# Tuning the minimum direct gap of AlInCu2O4 (P-3m1) by biaxial strain in the (10-10) plane

At which biaxial strain in the (10-10) plane does the minimum direct gap of AlInCu2O4 (P-3m1) reach 3.57 eV, within 0.03 eV? I answer this question with calculations using HSE06 in VASP 6.6.1. The geometries come from an earlier relaxation with PBEsol. The available data are limited to the settings -1.5, 0, +1.5 and +3 %.

I started the search at 0 %, where the value comes out as 3.42 eV.

Being below the target, this result calls for a second run to establish the direction. At +1.5 % I obtain 3.24 eV.

On a linear estimate from the last two runs, the target lies at about -1.3 %. The next run was therefore at -1.5 %, which is as close as the settings allow, and it gives 3.57 eV.

That is close enough to 3.57 eV, and the search is complete.